### Searching crystals that contain indium for a wanted volume per atom

Let's search 12 crystals that contain indium for one whose volume per atom comes to 24.8 Å³, within 0.5 Å³, calculating one candidate at a time with MACE-MPA-0 in MACE.

Here is the mean atomic mass of each candidate, which is already known:

```
candidate      structure  mean atomic mass (u)
Al2Ga3InP3N3        P31m                    43
AlGaIn2As2P2          Pm                    67
InTl2CuCl6         P-3m1                    80
ScIn5N6             Pmm2                    59
Na12In2CuAgO8       Amm2                    34
YAlGaInO6             R3                    40
AlGa4InN6             Cm                    42
In2AsP            P4/nmm                    84
YAlIn2N4             I-4                    50
AlGa4In3O12        P-3m1                    42
Rb2KInF6           Fm-3m                    44
ScIn3N4             P3m1                    56
```

Here is what guides the choice: among crystals that contain indium, a higher mean atomic mass mostly goes with a larger volume per atom, going by earlier results.

1. Our first calculation is for Rb2KInF6, which comes to 20.1 Å³.
2. This undershoots. The search turns to ScIn5N6, whose mean atomic mass is higher at 59 u. The result is 15.9 Å³.
3. So ScIn5N6 is a step the wrong way, which tells us there's more to this than the mean atomic mass. Since the value is too low, a higher mean atomic mass is needed. InTl2CuCl6 has 80 u and gives 29.0 Å³.
4. A linear estimate from the last two results suggests a mean atomic mass of roughly 73 u. The nearest remaining candidate is AlGaIn2As2P2, with 67 u, and it gives 25.0 Å³.

So the search is over, since this crystal is the one being looked for.